The question here is which shear strain between [11-20] and [1-100] gives Al2GaB3N6 (P3m1) a minimum direct gap of 3.67 eV, within 0.01 eV. We calculate the minimum direct gap with AM05, using VASP. For the geometry, we rely on a prior relaxation with r2SCAN. We can only run the calculations at 0, +1.5, +3 and +4.5 %.

The search starts at +4.5 %, where the result is 3.54 eV.
I start at one end of the range, and the result falls short. This leaves settings on one side only. With +1.5 %, the value becomes 3.67 eV.
This meets the target of 3.67 eV within the tolerance, and the search finishes after two runs.